The question is which biaxial strain in the (001) plane gives SiGeO4 (I4_1md) a density of 5.358 g/cm³, within 0.020 g/cm³. It was answered by calculations with BEEF-vdW in VASP. Calculations are available only at the following settings: -3, -1.5, 0, +1.5 and +3 %.

The search begins at 0 %, which gives 5.127 g/cm³. The value so far is too low. Since stretching a crystal usually lowers its density, the next setting to try is -1.5 %, which gives 5.238 g/cm³. A straight-line estimate through the last two runs lands at about -3.1 %. Since -3 % is the nearest available setting, that was run next, giving 5.350 g/cm³. This is within the tolerance of the target, so the search stops here after three runs.